For TiCo2IrSi4 (Pm), I searched for the pressure that sets its density to 8.487 g/cm³, within 0.030 g/cm³, using PBEsol in VASP 6.6.1. The settings available to me were limited to 0, 4, 8, 12 and 16 GPa.

My first run, at 8 GPa, gives 8.230 g/cm³.

So far the value was too low. It is well established that pressure raises the density, so the next setting to try was 16 GPa, and it gave 8.498 g/cm³. This falls within the tolerance, and I stopped there.